Calculations with r2SCAN in VASP 6.6.1 were run on 10 crystals that contain titanium, one at a time, to find one whose band gap reached 2.8 eV within 0.1 eV.

The formation energy of each candidate was already known from earlier calculations:

```
candidate    structure  formation energy (eV/atom)
TiSi3O8           C2/m                      -2.965
HfTi2CN2         P-3m1                      -1.697
Sr2ZrTiO6         Pmm2                      -3.529
Sc2TiPbO6          R32                      -2.946
Sr2HfTiO6         P4mm                      -3.600
TiVSiGe           Pmmm                      -0.351
HfTiCO             R3m                      -1.981
Hf2TiVO8          Imm2                      -3.403
TiTa2C3          P-3m1                      -0.871
Ti4Ni3PtSi4         Pm                      -0.920
```

For crystals that contain titanium, earlier results showed formation energy and band gap moving in opposite directions: where the formation energy was higher, the band gap was mostly smaller. The candidates were chosen accordingly.

The first crystal calculated was Hf2TiVO8, with a result of 0.3 eV. Result too low. Moved to a lower formation energy with Sr2HfTiO6 (-3.600 eV/atom): 3.0 eV. A linear estimate gave a formation energy of about -3.585 eV/atom for the target. Among the remaining crystals, Sr2ZrTiO6 (-3.529 eV/atom) came nearest. It gave 2.9 eV. The value fell within the tolerance, so the search ended with this crystal.